Let us find the biaxial strain in the (010) plane at which TiSe5 (Cmcm) reaches a mean nearest-neighbour distance of 2.499 Å, to within 0.001 Å. We try settings one at a time, calculating each with VASP at the r2SCAN+D3(BJ) level. For this exercise, a calculation can be done at -1.2, 0, +1.2 and +2.4 %, but not in between or beyond these values.

The first run, at 0 %, gives 2.491 Å.

With the result too low, we use a piece of physics: stretching a crystal usually moves its atoms apart. That puts the next setting at +2.4 %, and the calculation gives 2.499 Å. That is within the tolerance of the target, so no further runs are needed.